We searched 15 crystals of space group I-4 that contain sulfur for one with a minimum direct gap of 2.5 eV, to within 0.1 eV. Candidates were calculated one after the other with LDA in GPAW 26.7.0. All structures were taken from an earlier relaxation with r2SCAN. Before the search, the mean atomic mass of each candidate was already available. It is listed below.

```
candidate,mean atomic mass (u)
InAsS4,53.0
AlAsS4,38.4
MgCd4S5,63.4
TiZnCuAgS4,51.6
MgZn4S5,44.6
InPS4,45.7
ZnCu2GeS4,49.2
BPS4,28.3
ZnCuAgGeS4,54.7
BeAg2GeS4,53.2
ZnGa2S4,47.6
Al4SeC2S,30.4
InCu2BS4,47.6
AlAg2BS4,47.7
GaAsS4,45.5
```

Earlier results for crystals of space group I-4 that contain sulfur show that those with a higher mean atomic mass mostly have a smaller minimum direct gap. We use this to guide the choice of candidates.

The search begins with ZnCu2GeS4. Its minimum direct gap is 0.6 eV. Too low a value calls for a lower mean atomic mass. The next candidate is Al4SeC2S, at 30.4 u, and it gives 1.4 eV. Since the result is too low, we moved to a lower mean atomic mass and calculated BPS4 (28.3 u), obtaining 2.5 eV. This crystal satisfies the target of 2.5 eV, which ends the search.